Goal: a shear modulus of 29 GPa, within 1 GPa, among 8 crystals of the Cu3Au type that contain platinum. Method: CHGNet 0.3.0 in the chgnet package, applied to one candidate after another.

Earlier calculations give the mean nearest-neighbour distance of each candidate. The table lists these values.

| candidate | mean nearest-neighbour distance (Å) |
|---|---|
| InPt3 | 2.864 |
| GaPt3 | 2.790 |
| MnPt3 | 2.783 |
| Pt3Pb | 2.922 |
| ZnPt3 | 2.781 |
| AlPt3 | 2.775 |
| Pt3Sn | 2.872 |
| Au3Pt | 2.911 |

For crystals of the Cu3Au type that contain platinum, mean nearest-neighbour distance and shear modulus tend to move in opposite directions. A larger mean nearest-neighbour distance mostly means a lower shear modulus. This trend steers the search.

We start with Pt3Sn. The result is 13 GPa. The last result is too low. So the next candidate has a smaller mean nearest-neighbour distance: AlPt3, at 2.775 Å. It gives 29 GPa. That crystal meets the target of 29 GPa. The search ends after two runs.